# Selection of a candidate from crystals that contain oxygen on the basis of minimum direct gap

This section describes a search among 10 crystals that contain oxygen for a minimum direct gap of 3.43 eV (tolerance 0.10 eV). Candidates were calculated sequentially with r2SCAN+D3(BJ) in GPAW. Structural relaxation had been carried out with PBE before the present calculations.

The mean atomic mass of each candidate is already known and is listed below.

\begin{tabular}{lr}
\hline
candidate & mean atomic mass (u) \\
\hline
ZnO (P4\_2/mnm) & 40.7 \\
Al2O3 (R-3c) & 20.4 \\
SnSiO4 (Cmmm) & 35.1 \\
Si2GeO6 (C2) & 25.0 \\
NaHO (P2\_1/m) & 13.3 \\
RbKBi2O4 (C2) & 75.8 \\
GeO2 (Pbcn) & 34.9 \\
GeO2 (P3\_121) & 34.9 \\
MgZnO2 (P4/mmm) & 30.4 \\
GeO2 (R32) & 34.9 \\
\hline
\end{tabular}

For crystals that contain oxygen, earlier calculations indicate that the minimum direct gap is mostly smaller where the mean atomic mass is higher. This relation informed the order in which candidates were examined.

The first calculation, for RbKBi2O4, yields a minimum direct gap of 2.35 eV.

The result is under the target, so we moved to ZnO, a crystal with a lower mean atomic mass (40.7 u). Its value is 1.14 eV.

For ZnO, the value departs from the target instead of approaching it. The mean atomic mass alone therefore does not account for the trend. Since the result is too low, a candidate with a lower mean atomic mass was selected, namely Al2O3 (20.4 u), which gives 6.85 eV.

Joining the last two points by a straight line suggests a mean atomic mass of roughly 32.6 u. We therefore calculated MgZnO2 (30.4 u), the closest of those left, obtaining 3.36 eV.

Its value matches the target of 3.43 eV within the tolerance, so this is the crystal being looked for.